### Biaxial strain in the (001) plane and the density of In2Au (antifluorite)

The runs below seek the biaxial strain in the (001) plane at which In2Au (antifluorite) has a density of 9.90 g/cm³, within 0.01 g/cm³. All of them were carried out with PBE+D3 in VASP. The settings available for runs are -0.8, 0, +0.8 and +1.6 %, and each run uses exactly one of them.

At 0 %, the starting point, the calculation yields 9.87 g/cm³. The result up to here was too low. Given that stretching a crystal usually lowers its density, the appropriate next setting was -0.8 %, and it gave 9.92 g/cm³. Between the neighbouring settings -0.8 % and 0 % the result passes the target of 9.90 g/cm³, but neither of them lands within the tolerance, and no setting satisfies the search. The nearest result belongs to -0.8 %, with 9.92 g/cm³. Interpolating linearly between the two gives an estimate of about -0.48 %.